This search targets a lattice parameter a of 4.154 Å, within 0.002 Å, for PtSn (NiAs type). The variable is the share of Pt replaced by Ag, and r2SCAN calculations in VASP supply each value. Only the settings 0, 6.25, 12.5 and 25 % enter the calculations, so the answer must come from among them.

Starting at 12.5 %, we find 4.168 Å. The value lies above the target. One run alone does not reveal the direction, so we try 0 % next and obtain 4.142 Å. A linear estimate places the target at about 5.8 %. Taking the nearest available setting, 6.25 %, we obtain 4.154 Å. With this result inside the tolerance, the search concludes.